### Finding a target shear modulus among crystals that contain lithium

Among 9 crystals that contain lithium, one with a shear modulus of 9.3 GPa (tolerance 1.0 GPa) is wanted. Candidates are calculated singly with PET-OMat-S in UPET 0.3.1. The mean nearest-neighbour distance of each candidate is known from earlier calculations:

```
candidate,mean nearest-neighbour distance (Å)
Li2FeSiO4 (I-42m),1.79
Li4AsCl (R-3m),2.52
K4Li2AsP (Amm2),2.92
Li5ZrP3 (C2/c),2.54
LiLaAg (P-6m2),2.97
Li9Si4 (P6_3/mmc),2.52
LiVTe2 (R-3m),2.83
CaLiP (P-62m),2.76
LiInS2 (R3m),2.43
```

Among crystals that contain lithium, a larger mean nearest-neighbour distance has mostly gone with a lower shear modulus in earlier results. The search uses this to pick candidates. The first candidate is Li5ZrP3, with a shear modulus of 30.5 GPa. Too high. The next candidate, LiLaAg, has a larger mean nearest-neighbour distance of 2.97 Å and gives 9.8 GPa. It is the crystal that was looked for, found after two runs.